To find which of 15 crystals of space group C2/m had a formation energy of -0.6284 eV/atom (tolerance 0.0900 eV/atom), I calculated the formation energy candidate by candidate using GPAW 26.7.0 with PBEsol.

For each candidate, the mean nearest-neighbour distance from earlier calculations is shown in the table.

| candidate | mean nearest-neighbour distance (Å) |
|---|---|
| Hf3CN2 | 2.26 |
| Hf2SiGe | 2.70 |
| Na6ZnSn2 | 2.97 |
| Al6Ni5Pd | 2.48 |
| Ta2S5 | 2.28 |
| Bi4PClO4 | 2.39 |
| Ge2OF5 | 1.84 |
| Ta4Co7Cu | 2.47 |
| NbAl6W | 2.69 |
| LuScTi2O7 | 1.88 |
| PtAs2 | 2.53 |
| Cd3Os4Si3 | 2.52 |
| Ga6FeMo | 2.65 |
| Al6Ag | 2.76 |
| Pt6SiGe3 | 2.55 |

Among crystals of space group C2/m, earlier results showed mean nearest-neighbour distance and formation energy mostly rising together: a larger mean nearest-neighbour distance usually meant a higher formation energy. This guided the choice. The search began with Na6ZnSn2, for which I got -0.1586 eV/atom. The result was above the target, so the next candidate needed a smaller mean nearest-neighbour distance. I chose Hf2SiGe (2.70 Å), which gave -0.5361 eV/atom. Joining the last two results with a straight line gave about 2.63 Å for the mean nearest-neighbour distance needed. I picked Ga6FeMo (2.65 Å), the nearest one left, and got -0.0595 eV/atom. The step to Ga6FeMo led away from the target, against expectation, so the mean nearest-neighbour distance did not tell the whole story. The search continued. Since the value was too high, I went for Al6Ni5Pd, with a smaller mean nearest-neighbour distance of 2.48 Å. It came out at -0.6888 eV/atom. That was within the tolerance of the target, so this crystal was the one I was looking for.